For ScAl2InCd2O8 (Pm), the question is which pressure yields a density of 5.86 g/cm³ within 0.09 g/cm³. Calculations with SevenNet-0, carried out in SevenNet 0.13.0, provide the answer. It should be kept in mind that the calculations were restricted to 0, 3, 6 and 12 GPa.

At 6 GPa, the initial run returns 5.59 g/cm³. The current value is too low, and the physics offers a clear guide here: pressure raises the density. Following this, the search turns to 12 GPa, where the value is 6.03 g/cm³. The settings 6 GPa and 12 GPa are neighbours in the available range, and the target of 5.86 g/cm³ lies between their results, yet neither result falls within the tolerance. The closest is 12 GPa, with 6.03 g/cm³. A straight line between the two results would reach the target at about 9.7 GPa.